**Candidates among crystals that contain indium for a chosen band gap**

The search covers 11 crystals that contain indium, and ends when a candidate with a band gap of 0.908 eV, within 0.070 eV, is found. Each LDA calculation is done in SIESTA 5.4.2. Structural relaxation was carried out separately, with r2SCAN, before these values were calculated. Each candidate's mean atomic mass is available beforehand and is given in the table.

\begin{tabular}{lrr}
\hline
candidate & structure & mean atomic mass (u) \\
\hline
Y2Sc2AlInN6 & P2/m & 41.13 \\
In2AsP & P-4m2 & 83.88 \\
InAuSn & P4/nmm & 143.50 \\
Sc3InO6 & Cm & 34.57 \\
AlGaIn2P4 & P-4m2 & 56.28 \\
Y3In2N5 & Immm & 56.64 \\
AlGaInSb3 & P6\_3mc & 96.13 \\
In3AgAs2Te2 & P-4m2 & 107.17 \\
ScAlInN3 & Imm2 & 38.13 \\
InAs & zinc blende & 94.87 \\
Al2In2SbAs2P & Pm & 73.27 \\
\hline
\end{tabular}

Candidates are picked using a trend seen in earlier results for crystals that contain indium, where a higher mean atomic mass mostly goes with a smaller band gap.

The first calculation, for AlGaInSb3, gives a band gap of 0.000 eV. This is too low, so a crystal with a lower mean atomic mass is tried next: Y3In2N5, whose mean atomic mass is 56.64 u. It gives 0.787 eV. A straight line through the last two results puts the target at a mean atomic mass of about 50.57 u. Of the candidates left, AlGaIn2P4 comes nearest (56.28 u), and it gives 1.229 eV. Search closed after three runs. On the evidence gathered, the wanted mean atomic mass should lie between 56.28 u and 56.64 u. None of the candidates not yet calculated falls in that window. Of those calculated, Y3In2N5 came nearest, at 0.787 eV.